### Finding the biaxial strain in the (001) plane that sets the mean nearest-neighbour distance of Si5Ge2Sn3 (Cm)

Goal: find the biaxial strain in the (001) plane that gives Si5Ge2Sn3 (Cm) a mean nearest-neighbour distance of 2.4425 Å, to within 0.0010 Å. Each run is an LDA calculation in CP2K. The search is limited to 0, +1, +2 and +3 %. Runs at other settings are not possible.

The first run, at 0 %, gives 2.4230 Å. So far the result is too low. We know that stretching a crystal usually moves its atoms apart. This points to +2 %, which gives 2.4429 Å. This is within the tolerance, so the search ends. For exactly 2.4425 Å, interpolation gives about +1.96 %.